**Finding the share of Te replaced by Se at which Cd4HgTe5 (Imm2) reaches a target density**

Here the share of Te replaced by Se is varied until the density of Cd4HgTe5 (Imm2) comes to 6.090 g/cm³, allowing 0.007 g/cm³ either way. Each run is a PET-OMat-S+D3(BJ) calculation in UPET. Only the following settings can be run: 0, 40, 60, 80 and 100 %.

A first run at 0 % comes out at 6.142 g/cm³. At an end of the range, the first value was too high. There is nothing further out to try, so the search steps inward to 60 %, where the value is 6.091 g/cm³. This result is close enough to 6.090 g/cm³, and the search ends after two runs.